This section concerns the biaxial strain in the (100) plane needed for the in-plane stress of WMoO6 (Pmma) to reach 6.0 GPa, within a tolerance of 0.7 GPa. I ran PBE calculations in VASP at successive settings. Calculations can be carried out only at the following settings: -2, -1, +1 and +2 %.

The initial calculation at -1 % resulted in -3.8 GPa.
Given that more stretching needs more tensile stress, and that the value so far was too low, the appropriate next setting was +2 %. At this setting I found 5.9 GPa.
This is close enough to 6.0 GPa to fall within the tolerance, so no further runs were needed.